### A crystal with a given formation energy among crystals that contain tungsten

The task is to find, among 13 crystals that contain tungsten, a crystal whose formation energy is −2.005 eV/atom within 0.070 eV/atom. Each candidate is calculated in turn with vdW-DF-cx, using SIESTA 5.4.2.

For all candidates, the mean atomic mass is known in advance:

```
candidate        mean atomic mass (u)
WMoI2N2 (P-6m2)                    94
TaWS4 (P-3m1)                      82
NbWTe3S (P3m1)                    115
ReW3S8 (P-6m2)                     83
WS2 (R3m)                          83
Li2TiWO6 (R3)                      34
W3MoSe8 (Pm)                      107
NbWS4 (P-3m1)                      67
HfWN2 (P-6m2)                      98
TiWN2 (Pmm2)                       65
WSnSe4 (P2/m)                     103
WMoO5 (I4mm)                       51
WS2 (Pa-3)                         83
```

For crystals that contain tungsten, earlier results link mean atomic mass and formation energy: where the mean atomic mass is higher, the formation energy is mostly higher. This trend guides the choice.

The first candidate is TiWN2, with a formation energy of −1.459 eV/atom. Too high, so we move to a lower mean atomic mass. For WMoO5, with 51 u, the result is −1.983 eV/atom. That meets the tolerance. The search ends here after two runs.